Adjusting the strain along [001] under uniaxial stress to obtain the required volume per atom in TiRuPb2O6 (I4/m)

This section determines, by SevenNet-0 calculations in SevenNet 0.13.0, the strain along [001] under uniaxial stress that brings the volume per atom of TiRuPb2O6 (I4/m) to 12.514 Å³ with a tolerance of 0.005 Å³. Runs may be carried out at -1.6, -0.8, 0, +0.8 and +1.6 %, and at no other settings.

A first calculation at 0 % returns 12.539 Å³.

The value so far is too high. Since stretching a crystal usually gives it more volume, the next setting lies on the side this indicates, and −0.8 % gives 12.514 Å³. The target is reached to within tolerance, and the search ends.